Screening films that contain oxygen for a target minimum direct gap

Which crystal should we pick? The candidates are 12 films that contain oxygen. The goal is a minimum direct gap of 2.971 eV, within 0.080 eV. We compute the minimum direct gap of each candidate separately, with PBE in VASP.

The table below lists the mean nearest-neighbour distance for each candidate. These values come from earlier calculations.

| candidate | crystal structure | film | mean nearest-neighbour distance (Å) |
|---|---|---|---|
| CaV2O6(010) | C2/m | 5.5 Å | 1.764 |
| Mg2ZnCdO4(110) | P4mm | 8.9 Å | 2.100 |
| Sr2MgWO6(100) | I4/m | 5.6 Å | 1.966 |
| Ga2O3(0001) | R-3c | 6.8 Å | 1.887 |
| SnO2(100) | I4/m | 5.4 Å | 2.053 |
| NbNO(110) | I4_1md | 5.6 Å | 1.886 |
| Pb2O3(010) | P2_1/c | 8.6 Å | 2.171 |
| TiSnPb2O6(100) | I4/m | 11.4 Å | 2.056 |
| BaMgC2O6(11-20) | R-3m | 7.6 Å | 1.506 |
| Ta2O5(110) | Cmmm | 14.9 Å | 1.922 |
| HfSnO4(010) | P2_1/m | 7.0 Å | 1.999 |
| Si4SO7(110) | – | 12 Å, S at the surface | 1.795 |

We can use a trend seen in films that contain oxygen. Those with a larger mean nearest-neighbour distance mostly have a smaller minimum direct gap.

The first candidate is TiSnPb2O6(100). Its minimum direct gap comes out at 2.117 eV. With the result below the target, the search moved to Ga2O3(0001), whose mean nearest-neighbour distance is smaller at 1.887 Å, and obtained 2.925 eV. That is our crystal. In total we made two runs.